# Finding a crystal with a wanted formation energy among crystals that contain boron

A formation energy of −0.2591 eV/atom, within 0.0400 eV/atom, is wanted from one of 12 crystals that contain boron. Calculations with PBE+D3(BJ) in Quantum ESPRESSO test the candidates one after another. The volume per atom of every candidate is known from earlier calculations. The table lists them.

| candidate | volume per atom (Å³) |
|---|---|
| B6PN5 (P-6m2) | 10.16 |
| AlB5Sb3N3 (C2) | 18.31 |
| AlB3P4 (Imm2) | 16.83 |
| InBSbN (P-6m2) | 19.08 |
| InBAsN (P-6m2) | 18.16 |
| B2PN (Cmm2) | 12.59 |
| Al4B4AsP3N4 (P-6m2) | 14.29 |
| B5SbN6 (P-6m2) | 11.02 |
| InBPN (R3m) | 13.81 |
| Al3B3Sb2PN3 (P-62m) | 15.33 |
| AlB5P6 (P-62m) | 16.37 |
| Al2GaB3P3N3 (P-62m) | 14.33 |

For crystals that contain boron, earlier results show that a larger volume per atom mostly goes with a higher formation energy. This guides the choice.

The first candidate is B6PN5. Its formation energy comes out as −0.5229 eV/atom. Since the value is too low, the next candidate has a larger volume per atom. That is B2PN, with 12.59 Å³. Its result is −0.2345 eV/atom. The target was −0.2591 eV/atom, and this crystal meets it. We stop after two runs.